The question is which strain along a shortest lattice vector under uniaxial stress gives ReWMo2S8 (single layer) a work function of 4.375 eV, with a tolerance of 0.006 eV. LDA calculations in Quantum ESPRESSO 7.5 settle it. Geometries come from a prior relaxation with r2SCAN. The choice is limited to -2, -1, 0, +1 and +2 %, since calculations are possible at these settings and at no others.

The first run, at 0 %, gives 4.358 eV. Since the result is too low and a single run says nothing about direction, +1 % is tried next. The result is 4.378 eV. This is within the tolerance. The search is complete after two runs. Between the runs, interpolation puts exactly 4.375 eV at about +0.85 %.